Search over share of Co replaced by Pd for a target bulk modulus in TiV3Co4Si4 (Pm)

The task was to find the share of Co replaced by Pd at which the bulk modulus of TiV3Co4Si4 (Pm) reached 183.1 GPa, within 0.4 GPa. This was determined with SevenNet-l3i5 calculations in SevenNet. No runs could be made outside the settings 25, 50, 75 and 100 %.

The starting point was 100 %. The result was 177.2 GPa. The search started from an end setting, where the value was found to be too low. This left settings on one side only. 75 % followed and yielded 182.4 GPa. The change was in the right direction but too small. A run further on, at 50 %, gave 183.3 GPa. That value lay within the tolerance, and the search was closed.